Which of 11 crystals of space group P3m1 that contain arsenic has a lattice parameter a of 4.0645 Å, within 0.0200 Å? To find out, the lattice parameter a is calculated with SevenNet-l3i5+D3(BJ) in SevenNet, one candidate at a time.

For each candidate, the table below gives its mean atomic mass, which is known beforehand.

```
candidate,mean atomic mass (u)
AlIn3As4,84
Al4BiAs3,68
In3SbAs2,103
AlIn2As3,80
GaAlAs2,62
CaLiGaAs2,53
AlIn2Sb2As,96
Al3AsP2,36
GaInAs2,84
Al4As3P,45
Al4SbAs3,57
```

Earlier results for crystals of space group P3m1 that contain arsenic show that those with a higher mean atomic mass mostly have a larger lattice parameter a. This guides the choice of the next candidate.

First up is GaInAs2, which gives 4.1725 Å.

Since the result is too high, the search turns to Al4BiAs3, whose mean atomic mass is lower at 68 u. Its result is 4.0768 Å.

That matches the target of 4.0645 Å within the tolerance, so the search ends with this crystal.